## Searching among crystals of three elements for a target minimum direct gap

We search 12 crystals of three elements for one with a minimum direct gap of 1.18 eV to within 0.10 eV. Candidates are calculated one after another using vdW-DF-cx in SIESTA 5.4.2. Each candidate's mean atomic mass is available beforehand and is shown below.

```
candidate  structure  mean atomic mass (u)
ScHO2         Cmc2_1                    19
CrCoO3           R3c                    32
CaH2O2         P-3m1                    15
CaSiF6         Fm-3m                    23
Bi4SeS5       P2_1/m                   108
GeSnO2          P4mm                    56
Al3SbAs2       I-4m2                    59
Ag3SI             R3                    97
AlGa2N3        I-4m2                    35
Zn6Se5S         P3m1                    68
K2PdC2         P-3m1                    42
BaHBr         P4/nmm                    73
```

Earlier results for crystals of three elements show that those with a higher mean atomic mass mostly have a smaller minimum direct gap. This tendency guides the choice among the candidates.

The first candidate is AlGa2N3, with a minimum direct gap of 2.40 eV. With the result above the target, we continue with GeSnO2, whose mean atomic mass is higher at 56 u. It gives 1.74 eV. A straight line through the last two results puts the target at a mean atomic mass of about 74 u. Of the crystals left, BaHBr comes nearest, with 73 u, and gives 3.34 eV. Against the expected trend, BaHBr moves the result away from the target, which shows that the mean atomic mass is not all that counts. We continue the search. With the result above the target, we continue with Bi4SeS5, whose mean atomic mass is higher at 108 u. It gives 0.97 eV. A linear estimate from the last two results places the target near a mean atomic mass of 105 u. The closest remaining candidate is Ag3SI (97 u), which yields 1.11 eV. The search thus ends with this crystal, which meets the target within the tolerance.